## Searching crystals of three elements for a chosen minimum direct gap

Using PBEsol+D3(BJ) in GPAW 26.7.0, we search 15 crystals of three elements for one with a minimum direct gap of 3.1 eV, allowing a deviation of 0.1 eV. Candidates are calculated one at a time. The crystal structures were relaxed beforehand with r2SCAN, a different method from the one used for these calculations.

Here are the candidates with their mean atomic mass, which is known in advance.

```json
[
  {"candidate": "SrZn2N2", "structure": "P-3m1", "mean atomic mass (u)": 49.28},
  {"candidate": "Ge2SnN4", "structure": "P2_1/m", "mean atomic mass (u)": 45.71},
  {"candidate": "SnSiO4", "structure": "P-6m2", "mean atomic mass (u)": 35.13},
  {"candidate": "LiInTe2", "structure": "P3m1", "mean atomic mass (u)": 94.24},
  {"candidate": "MgZnO2", "structure": "I4_1/amd", "mean atomic mass (u)": 30.42},
  {"candidate": "Tl3Cu5O4", "structure": "C2", "mean atomic mass (u)": 82.91},
  {"candidate": "ZnGeO3", "structure": "R-3c", "mean atomic mass (u)": 37.20},
  {"candidate": "AlGa5N6", "structure": "R3", "mean atomic mass (u)": 38.30},
  {"candidate": "MgHg4S5", "structure": "I-4", "mean atomic mass (u)": 98.70},
  {"candidate": "InAlSb2", "structure": "P3m1", "mean atomic mass (u)": 96.33},
  {"candidate": "SnSiO4", "structure": "P-42_1m", "mean atomic mass (u)": 35.13},
  {"candidate": "ZnCdTe2", "structure": "Cm", "mean atomic mass (u)": 108.25},
  {"candidate": "Cu2PbO2", "structure": "C2/c", "mean atomic mass (u)": 73.26},
  {"candidate": "RbBrO3", "structure": "R3m", "mean atomic mass (u)": 42.67},
  {"candidate": "AlBAs2", "structure": "I2_12_12_1", "mean atomic mass (u)": 46.91}
]
```

Among crystals of three elements, earlier results suggest that the minimum direct gap is mostly smaller when the mean atomic mass is higher. The search makes use of this trend. The first candidate is SnSiO4 (P-6m2), with a minimum direct gap of 2.8 eV. The value lies below the target. We therefore choose a crystal with a lower mean atomic mass, namely MgZnO2 (30.42 u), which gives 3.1 eV. This result meets the tolerance, so this crystal is the one we wanted.